Search over biaxial strain in the (001) plane for a chosen density of BeO (P4_2/mnm)

I want the biaxial strain in the (001) plane at which BeO (P4_2/mnm) has a density of 2.912 g/cm³, to within 0.004 g/cm³. The runs are PET-OMAD-S+D3(BJ) calculations in UPET 0.3.1. The settings available to me are -1, -0.5, 0, +0.5 and +1 %, and no others.

Starting point: −1 %, giving 2.997 g/cm³. The value so far is too high. Since stretching a crystal usually lowers its density, I moved to 0 %, which gives 2.955 g/cm³. From a straight line through the last two runs the target should lie at about +1.02 %. At +1 %, the closest I can use, I get 2.912 g/cm³. This is close enough to 2.912 g/cm³, and the search ends.